Here the aim is to find, among 8 crystals of space group P4_2/mcm, one with a formation energy of −0.8590 eV/atom, within 0.1000 eV/atom. The calculations use r2SCAN in VASP and cover one candidate at a time.

The table below lists the mean nearest-neighbour distance of each candidate. These values come from earlier calculations.

```
candidate	mean nearest-neighbour distance (Å)
Y2O3	2.2397
LaAl2BiO6	2.0203
Sb2O3	2.2672
Sc2O3	2.0922
K2TiAg2Te4	2.9156
Cs2TiAg2Te4	2.9676
Bi2O3	2.3455
FeGePb	2.6969
```

Among crystals of space group P4_2/mcm, the mean nearest-neighbour distance and the formation energy mostly rise together. So a larger mean nearest-neighbour distance points to a higher formation energy. This guides the next choice.

Y2O3 is the first candidate. Its formation energy is −3.5782 eV/atom. Since this is too low, K2TiAg2Te4 is chosen next. Its mean nearest-neighbour distance, 2.9156 Å, is larger. It gives −0.8258 eV/atom. This is the crystal that was looked for. The search ends here.